We now ask at which share of Al replaced by Ga the band gap of Al4SbAs3 (Pmm2) reaches 1.11 eV, to within 0.02 eV, and we answer this with calculations using r2SCAN in VASP. The calculations, however, can be carried out only at 0, 25, 50, 75 and 100 %, so any answer has to come from among these settings.

Starting at 100 %, we obtain 0.45 eV. The first run was made at one end of the range of settings, and its value came out too low. Only settings on one side of it are left to try, so we turn next to 50 %, which gives 0.75 eV.

That step moved the right way yet fell short, so the next run is at 25 %, further along, and it yields 1.10 eV. Since this is within the tolerance of the target, the search ends at this point.